We ask which of 8 crystals that contain lutetium has a minimum direct gap of 3.4 eV, within 0.1 eV. We compute the minimum direct gap for one candidate at a time with PBEsol in VASP.

The table below lists the known mean atomic mass of each candidate.

| candidate | mean atomic mass (u) |
|---|---|
| LaLuSe3 (Pnma) | 110.2 |
| LuScB2S6 (R-3) | 43.4 |
| LuAlO3 (P6_3/mmc) | 50.0 |
| LuAlO3 (Imma) | 50.0 |
| LuBiO4 (I4_1/a) | 74.7 |
| LuAlSi2O7 (C2/c) | 33.6 |
| LuYMgO4 (I4mm) | 50.3 |
| LuY5Ta2O14 (C2/m) | 54.8 |

In earlier results for crystals that contain lutetium, a higher mean atomic mass usually accompanies a smaller minimum direct gap. Candidates are chosen with this in mind.

The first candidate is LaLuSe3. Its minimum direct gap comes out as 1.7 eV. The result is too low. We therefore pick a crystal with a lower mean atomic mass: LuY5Ta2O14, at 54.8 u. It gives 3.5 eV. The search is complete after two runs, as this crystal meets the target within the tolerance.